Here the task is to find the pressure that brings the Fermi velocity of Ir (fcc) to 8.202 ×10⁵ m/s, with a tolerance of 0.010 ×10⁵ m/s. The runs are done with PBEsol in Quantum ESPRESSO. Keep in mind that the only settings I am able to compute are 0, 2.5, 5 and 7.5 GPa.

The first run, at 0 GPa, gives 7.988 ×10⁵ m/s. My first run used a setting at one end of the range, and the value came out too low. That leaves settings on one side only, so I try 5 GPa next, which gives 8.130 ×10⁵ m/s.

A linear estimate based on the last two runs points to about 7.5 GPa. At 7.5 GPa, the nearest available setting, the result is 8.199 ×10⁵ m/s. This is close enough to the target of 8.202 ×10⁵ m/s, and the search ends after three runs.

Here I summarise all of the runs above, keeping the order in which I made them.

```
pressure (GPa)  mean Fermi velocity (×10⁵ m/s)
0                                        7.988
5                                        8.130
7.5                                      8.199
```